# A target Fermi velocity among crystals that contain titanium

The question is which of 11 crystals that contain titanium has a Fermi velocity of 7.00 ×10⁵ m/s, within 0.20 ×10⁵ m/s. We calculate the Fermi velocity one candidate at a time, with PW91 in SIESTA. From earlier calculations we already know the volume per atom of every candidate. They are collected here.

| candidate | structure | volume per atom (Å³) |
|---|---|---|
| TiAl3 | I4/mmm | 16.021 |
| TiAlC2 | R-3m | 10.112 |
| TiTaCN | R3m | 10.566 |
| TiH | P4_2/mmc | 10.027 |
| TiB | rock salt | 11.630 |
| TiAlWC | R3m | 13.834 |
| BaTiPCl | R3m | 24.332 |
| TiPd | CsCl type | 15.978 |
| TiNbCN | R3m | 10.569 |
| TiS | WC type | 15.053 |
| TiN | rock salt | 9.645 |

Among crystals that contain titanium, a larger volume per atom has mostly gone with a lower Fermi velocity in earlier results. We use this to decide which candidate to try. We start with TiAl3, which gives 4.56 ×10⁵ m/s. Too low. The next candidate, TiTaCN, has a smaller volume per atom of 10.566 Å³ and gives 6.49 ×10⁵ m/s. That is too low, so we turn to a crystal with a smaller volume per atom: TiH, whose volume per atom is 10.027 Å³. It gives 2.45 ×10⁵ m/s. Contrary to the rule of thumb, TiH took us further from the target. The volume per atom alone does not decide the outcome, and we carry on. Since the value is too low, we pick a candidate with a smaller volume per atom. That is TiN, at 9.645 Å³, which yields 7.03 ×10⁵ m/s. That matches the target of 7.00 ×10⁵ m/s, so this crystal is the one sought.